Calculations with PET-OMAD-S, performed in UPET 0.3.1, are used to determine the pressure at which the lattice parameter a of Al (fcc) equals 3.8634 Å to within 0.0080 Å. Within this study, a crystal can be evaluated at 0, 3, 6 and 12 GPa only.

A first calculation is made at 0 GPa and returns 4.0149 Å. The result up to this point is too high. Given that pressure usually shortens the lattice parameters, the setting 6 GPa is examined next. It gives 3.9283 Å. Drawing a straight line through the two most recent points, one expects the target at roughly 10.5 GPa. The run at 12 GPa, the nearest available setting, gives 3.8617 Å. With this result inside the tolerance, the search is complete after three runs.